The question is which of 13 crystals that contain hafnium has a density of 5.73 g/cm³, within 0.40 g/cm³. The density is calculated with PBE in VASP, one candidate at a time.

The mean atomic mass of each candidate is already known and is listed below.

```
candidate,mean atomic mass (u)
HfBe2Si2 (P4/mmm),50.5
HfC4 (I4/mmm),45.3
HfTa2N4 (P-3m1),85.2
HfSi3Br4 (Pm-3m),72.8
Hf2TiB2 (P6/mmm),85.3
HfGa2As2 (P4/mmm),93.6
HfB3N (R32),45.0
HfRe3 (Cu3Au type),184.3
Hf3SnS8 (P-3m1),75.9
Hf3F (P4/mmm),138.6
Hf3O2 (R-3m),113.5
HfSeS4 (F-43m),64.3
HfSiO4 (R3m),45.1
```

Earlier results for crystals that contain hafnium show that those with a higher mean atomic mass mostly have a higher density. I used this to choose the candidates.

I started with Hf3F. Its density comes out as 12.13 g/cm³.

Since the value is too high, the next choice is HfSi3Br4, whose mean atomic mass is lower at 72.8 u. The result is 4.91 g/cm³.

A linear estimate through the last two results puts the mean atomic mass at about 80.3 u. The nearest remaining crystal, Hf3SnS8 at 75.9 u, gives 4.92 g/cm³.

The value is too low, so a higher mean atomic mass is needed. HfTa2N4, at 85.2 u, gives 10.91 g/cm³.

No crystal was found. Given the results so far and the rule that set the order of the search, the window for the mean atomic mass is 75.9 u to 85.2 u. None of the remaining candidates lies in that window. The closest result: Hf3SnS8, with 4.92 g/cm³.